Target mean nearest-neighbour distance of ZrSi3Ge2C2 (R3m): search over the pressure

The aim is to find the pressure at which the mean nearest-neighbour distance of ZrSi3Ge2C2 (R3m) reaches 2.122 Å within 0.003 Å. Each run uses PET-OMat-S in UPET. Only the settings 0, 4, 8, 12 and 16 GPa are available for calculation.

Run 1 is at 0 GPa and gives 2.142 Å. The last result was too high. The relevant physical fact is that pressure usually brings the atoms closer together. Accordingly, 8 GPa was chosen next. This run gave 2.106 Å.

A linear estimate gives about 4.4 GPa. The nearest setting that can be used is 4 GPa. It gives 2.122 Å. This result matches the target of 2.122 Å within the tolerance. The search ends here, after three runs.